## Selecting from crystals of space group Pm-3m by volume per atom

The task is to find a crystal with a volume per atom of 16.959 Å³, within 0.900 Å³, among 10 crystals of space group Pm-3m. The volume per atom of each candidate is computed separately with MACE-MPA-0 in MACE. The table lists the known mean atomic mass of every candidate.

| candidate | mean atomic mass (u) |
|---|---|
| Y3MgO | 61.4 |
| Rb3AuO | 93.9 |
| Rb3BrO | 70.5 |
| SrCa3F8 | 30.0 |
| Sc3GaN | 43.7 |
| Y3GaN4 | 49.1 |
| CdNi3C | 60.1 |
| Sc3SnB | 52.9 |
| Mg3MnO4 | 24.0 |
| Lu3GaN4 | 81.3 |

For crystals of space group Pm-3m, earlier results indicate that the volume per atom is mostly larger where the mean atomic mass is higher. The choice of candidates follows this trend. The first run concerns SrCa3F8 and gives 14.821 Å³. The result falls short of the target. We therefore choose Sc3GaN, whose mean atomic mass is higher (43.7 u), and obtain 16.814 Å³. This crystal is the one sought, and the search ends.